# Crystals of space group P3m1 that contain oxygen screened for a given elastic constant C11

The question is which of 9 crystals of space group P3m1 that contain oxygen has an elastic constant C11 of 72.65 GPa, within 8.00 GPa. The elastic constant C11 is calculated for one candidate at a time with MACE-MPA-0 in MACE 0.3.16.

From earlier calculations, the following values of formation energy are available for the candidates:

| candidate | formation energy (eV/atom) |
|---|---|
| ZnCd2CuO4 | -1.03 |
| MgHg3S3O | -0.54 |
| LiYSO | -2.34 |
| MgZn4CdO6 | -1.68 |
| CdGeCO | 0.28 |
| MgHgO2 | -1.49 |
| MgZn2HgO4 | -1.52 |
| ZrHfTaO6 | -3.25 |
| LuYO3 | -3.70 |

Earlier results for crystals of space group P3m1 that contain oxygen show that those with a higher formation energy mostly have a lower elastic constant C11. This was used to guide the choice of candidates. For ZrHfTaO6, the first candidate, an elastic constant C11 of 387.41 GPa is calculated. With the result above the target, CdGeCO is calculated next, as its formation energy of 0.28 eV/atom is higher. This yields 73.79 GPa. The search is complete at this point. The crystal sought is this one, found after two runs.